Candidates are 10 crystals of four elements. Want Young's modulus at 45 GPa, within 10 GPa. PET-OMAD-S in UPET, one at a time.

Below is the mean nearest-neighbour distance for every candidate, taken from earlier calculations.

```
candidate,structure,mean nearest-neighbour distance (Å)
Ga2In3AsN6,P3m1,2.02
LaLu4Sc3S12,Pm,2.58
GaB2SbAs2,P3m1,2.20
Al4SbAs2N,Pmm2,2.30
Ga3InSb3N,R3m,2.29
CuRh2N2Cl2,R3m,2.06
GaInAg2Te4,I-4,2.69
GeSn2Te2Se,P3m1,2.94
Hf2TaNbC4,Imm2,2.24
ZrW3Si7Ge,I4mm,2.63
```

For crystals of four elements, a larger mean nearest-neighbour distance mostly goes with a lower Young's modulus. That is from earlier results. We use it to pick the next candidate.

1. Started with Hf2TaNbC4. Got 406 GPa.
2. Too high. Next comes GeSn2Te2Se, whose mean nearest-neighbour distance is larger at 2.94 Å. Its result is 53 GPa.

So this crystal meets the target of 45 GPa. Search finished after two runs.